For Ga2SeS (R3m), the share of Ga replaced by Cd is to be found at which the maximum gap near the Fermi level equals 1.1 eV to within 0.1 eV. The question is answered by calculations with PBE+D3(BJ), using VASP 6.6.1. No settings other than 0, 7.14, 12.5 and 25 % were considered in the calculations.

First, a run at 12.5 % is performed, giving 0.6 eV. The value is too low. Since one run does not show which way to go, a second run is made at 7.14 %. It gives 0.9 eV.

Since the target was approached but not reached, the setting is moved further, to 0 %. This gives 1.1 eV. The deviation from the target is within the tolerance. The search was therefore closed.

All runs described above are listed in the table below, in the order in which they were carried out.

| share replaced (%) | max. gap near the Fermi level (eV) |
|---|---|
| 12.5 | 0.6 |
| 7.14 | 0.9 |
| 0 | 1.1 |